**Tuning the entropy at 298 K of Au (fcc) through the share of Au replaced by Ag**

At which share of Au replaced by Ag does Au (fcc) reach an entropy at 298 K of 44.0 J/(K·mol of atoms), within 0.3 J/(K·mol of atoms)? This is answered with PBEsol calculations in VASP 6.6.1. Only the settings 0, 25, 50, 75 and 100 % are available for calculation.

Starting at 100 %, the result is 41.2 J/(K·mol of atoms). At the starting setting, which lies at one end of the range, the value came out too low. All remaining candidates lie on one side of this setting. Of these, 75 % was run next. Its result is 42.4 J/(K·mol of atoms). The last two runs, joined by a straight line, point to about 42 %. The closest available setting, 50 %, gives 43.9 J/(K·mol of atoms). The deviation from 44.0 J/(K·mol of atoms) is within the tolerance. In total, the search took three runs.